Strain along [0001] under uniaxial stress as a control parameter for the band gap of Ga4TeSe3 (P3m1)

For Ga4TeSe3 (P3m1), the strain along [0001] under uniaxial stress is varied until the band gap comes within 0.006 eV of 0.895 eV, with each setting calculated in VASP at the r2SCAN+D3(BJ) level. The geometries are those obtained from an earlier relaxation with PBE+D3(BJ). Runs are possible at the following settings only: -0.5, 0, +0.5 and +1 %.

The first run is made at -0.5 % and gives 0.810 eV. With the first run made at a limit of the range and its value too low, settings on only one side are left for consideration. 0 % is selected next. The result is 0.856 eV. The last two runs are joined by a straight line, which meets the target at roughly +0.42 %. A run at +0.5 %, the nearest available setting, yields 0.898 eV. This result is accepted as within the tolerance, and the search is concluded.

The runs described in this section are collected below in the sequence in which they were made.

```json
[
  {"strain (%)": -0.5, "band gap (eV)": 0.810},
  {"strain (%)": 0, "band gap (eV)": 0.856},
  {"strain (%)": 0.5, "band gap (eV)": 0.898}
]
```